## Matching the band gap of MgSn3O4 (P4mm) to a goal through the pressure

The question here is at which pressure the band gap of MgSn3O4 (P4mm) reaches 1.433 eV, within 0.020 eV. We answer it with HSE06@PBE calculations in GPAW 26.7.0. Before these calculations, all structures were relaxed with rev-vdW-DF2. The available settings are limited to 0, 0.5, 1 and 1.5 GPa.

Starting at 0 GPa, the result is 1.713 eV.

The value from the first run, made at one end of the range of settings, is too high. The remaining candidates all lie on one side of it. Taking 1 GPa next, we get 1.437 eV. This lies within the tolerance around the target of 1.433 eV, and the search stops after two runs.